The aim was to find which of 12 crystals that contain aluminium has a transverse speed of sound of 3.677 km/s, within 0.060 km/s. Candidates were calculated one after another using MACE-MPA-0 in MACE 0.3.16. Previous calculations give the mean nearest-neighbour distance of all candidates. They are summarised in the table that follows.

| candidate | structure | mean nearest-neighbour distance (Å) |
|---|---|---|
| YAlIn2N4 | I4/mmm | 2.170 |
| ScAlCu2O4 | C2/m | 1.895 |
| AlGaSe3 | R3c | 2.516 |
| AlGa2Au3O6 | C2/m | 2.006 |
| AlW2 | Fmmm | 2.658 |
| Ba10Al10InSn | Pmm2 | 3.189 |
| Al2In3As5 | Imm2 | 2.540 |
| Al2CoPt | Heusler | 2.573 |
| KTi2AlO6 | Amm2 | 1.882 |
| YSc2Al2Sb5 | R3m | 2.905 |
| Al5CoNi | Cm | 2.493 |
| AlGaSbP | P222_1 | 2.474 |

For crystals that contain aluminium, earlier results indicate that the transverse speed of sound is mostly lower where the mean nearest-neighbour distance is larger. The choice of candidates follows this trend.

1. We started with AlW2, which gave 2.425 km/s.
2. The last result fell short of the target. We therefore moved to a smaller mean nearest-neighbour distance and calculated KTi2AlO6 (1.882 Å), obtaining 3.673 km/s.

It is therefore the crystal that was looked for. The search required two runs.